**Selecting from crystals of space group Fm-3m by maximum lasting d-shell moment**

PBEsol+DMFT calculations in w2dynamics, one candidate at a time, are used to find which of 12 crystals of space group Fm-3m reaches a maximum lasting d-shell moment of 3.70 μB within 0.10 μB. Geometries come from an earlier relaxation with r2SCAN. The calculations assume a paramagnet at 600 K.

Each candidate's maximum instantaneous d-shell moment, taken from earlier calculations, is listed in the table.

```
candidate  max. instantaneous moment of a d shell (μB)
BaSrNb2O6                                        1.490
Ti6AlSnC2                                        1.614
HfTiBr6                                          2.099
KBaV2O6                                          1.513
Mn3Sn                                            3.801
TiW3                                             1.587
Sr2TiRuO6                                        1.974
Pd7W                                             0.722
HfTiF6                                           1.998
HfTiCl6                                          2.076
NaMoF6                                           1.480
HfVF6                                            2.983
```

The choice is guided by earlier results for crystals of space group Fm-3m: those with a larger maximum instantaneous d-shell moment mostly have a larger maximum lasting d-shell moment.

The first candidate, KBaV2O6, gives 0.18 μB. To raise the result, the next candidate has a larger maximum instantaneous d-shell moment: Mn3Sn at 3.801 μB, yielding 3.67 μB. This is the crystal sought, found after two runs.